The question in this part is which of 14 crystals that contain nitrogen has a band gap of 1.44 eV, within 0.06 eV, where the band gap is calculated for one candidate at a time with LDA in GPAW. All calculations were done on structures that had previously been relaxed with PBE.

The following table gives the mean atomic mass of each candidate, which was known before the search.

| candidate | mean atomic mass (u) |
|---|---|
| MgHg2N2 (I4/mcm) | 91 |
| HfTiN2 (P-3m1) | 64 |
| ScBiN2 (C2/m) | 70 |
| AlGa2PN2 (Cm) | 38 |
| MgSiN2 (P3m1) | 20 |
| AlGa2In3N6 (P1) | 50 |
| Sr2InSbN4 (C2/m) | 58 |
| SiC2N4 (Pn-3m) | 15 |
| AlGa3In4PN7 (Pm) | 52 |
| Li2FeOsN6 (R-3) | 34 |
| AlGaInN3 (P3m1) | 42 |
| TaRuN2 (P-6m2) | 78 |
| Al2GaIn3N6 (P3m1) | 46 |
| Al3In2B3N8 (Pm) | 28 |

Previous results for crystals that contain nitrogen reveal a tendency for a higher mean atomic mass to accompany a smaller band gap, and the candidates were chosen with this in mind.

Starting with Sr2InSbN4, the band gap comes out as 0.39 eV. Because the last result is too low, AlGa2PN2 was taken next, as its mean atomic mass of 38 u is lower, and the calculation gives 0.00 eV. Contrary to the rule of thumb, the result for AlGa2PN2 went away from the target, showing that the mean atomic mass is not all that counts, and so the search carries on. Since the result is too low, I chose a crystal with a lower mean atomic mass next, namely SiC2N4 (15 u), and it gives 4.15 eV. The last two results give a straight line that reaches the target at a mean atomic mass of roughly 30 u, and Al3In2B3N8, whose mean atomic mass of 28 u is nearest among those left, gives 0.85 eV. Drawing a straight line through the last two results, the target would be reached at a mean atomic mass of about 26 u, so the nearest remaining candidate, MgSiN2 (20 u), was calculated next and gives 1.41 eV. That is within the tolerance, which identifies this crystal as the one being searched for.